Using GPAW 26.7.0 with PBE, we search for the share of Zr replaced by Nb at which the lattice parameter a of Zr2SiGe (P2_1/m) comes to 5.3641 Å within 0.0030 Å. Runs can be carried out at 0, 6.25, 12.5 and 25 % but not in between or beyond these settings.

A first calculation at 6.25 % yields 5.3521 Å. This is too low, and a single run does not show which way to go, so a second run follows at 0 %. It gives 5.3639 Å. That is within the tolerance, so the search stops here.